Determination of the pressure at which Ba2Au3Sb3O8 (R32) attains a specified lattice parameter a

For Ba2Au3Sb3O8 (R32), runs with PW91 in SIESTA were used to locate the pressure that gives a lattice parameter a of 8.8994 Å ± 0.0090 Å. Calculations are available only at the following settings: 0, 2.5, 5 and 7.5 GPa.

The search begins at 0 GPa, where the result is 9.0701 Å. As pressure usually shortens the lattice parameters, and the value obtained so far was too high, the search continued with 5 GPa. The result was 8.9475 Å.

On a straight line through the last two results, the target lies at approximately 7.0 GPa. At 7.5 GPa, the closest available setting, the value is 8.8947 Å. The result is close enough to 8.8994 Å, so no further runs are needed. The search took three runs.

A complete list of the runs described above follows, arranged in the order of execution.

| pressure (GPa) | a (Å) |
|---|---|
| 0 | 9.0701 |
| 5 | 8.9475 |
| 7.5 | 8.8947 |